## Li2O (Pnma): mean nearest-neighbour distance against thickness of a film with (010) faces

We look for the thickness of a film with (010) faces at which Li2O (Pnma) has a mean nearest-neighbour distance of 1.8653 Å. A deviation of up to 0.0030 Å is accepted. Each run is an HSE06 calculation with the unnamed plane-wave code. Only the settings 4.6, 6.2, 7.7 and 9.3 Å are available for runs.

Run 1 is at 6.2 Å and gives 1.8476 Å.

This is too low. One run does not show which way to go, so we try 4.6 Å next. It gives 1.8095 Å.

The last change made things worse. We turn around and run 7.7 Å, which gives 1.8647 Å.

This value is close enough to the target of 1.8653 Å. The search took three runs.

This table gathers all runs described so far. Each row is one run, in order.

| thickness (Å) | mean nearest-neighbour distance (Å) |
|---|---|
| 6.2 | 1.8476 |
| 4.6 | 1.8095 |
| 7.7 | 1.8647 |